This section concerns the biaxial strain in the (001) plane needed for the minimum direct gap of Zn2CdHgTe4 (Cm) to reach 0.77 eV, within a tolerance of 0.01 eV. I ran r2SCAN calculations in VASP at successive settings. Calculations can be carried out only at the following settings: -1, -0.5, 0, +0.5 and +1 %.

I started the search at -0.5 %, which gave 0.82 eV. The result is too high, but one point cannot show the direction of change, so I added a run at 0 %. This gave 0.81 eV. This step went the right way but fell short, so the next run used +0.5 %. It gave 0.77 eV. This lies within the tolerance around the target of 0.77 eV, so I ended the search after three runs.